Goal: find the biaxial strain in the (001) plane at which the mean nearest-neighbour distance of TaNbW2 (P2/m) is 2.789 Å, give or take 0.003 Å. The calculations are done with PET-OMat-S in UPET 0.3.1. Runs can only be done at the following settings: -2.4, -1.6, -0.8 and 0 %.

Starting at 0 %, we get 2.799 Å.

We know that stretching a crystal usually moves its atoms apart. With the current value too high, that points toward -0.8 %, which comes out at 2.791 Å. With that, the result is inside the tolerance and no further runs are needed.